The aim is to find the pressure at which ReMo (P3m1) has a lattice parameter a of 2.7539 Å, within 0.0020 Å. Method: PET-OMAD-S in UPET. The available settings are 0, 4, 8 and 16 GPa, and no others can be run.

At 0 GPa the result is 2.7665 Å.

The current value is too high. It is known that pressure usually shortens the lattice parameters. This points to 4 GPa, and the run there gives 2.7551 Å. That result is close enough to 2.7539 Å. The search stops after two runs.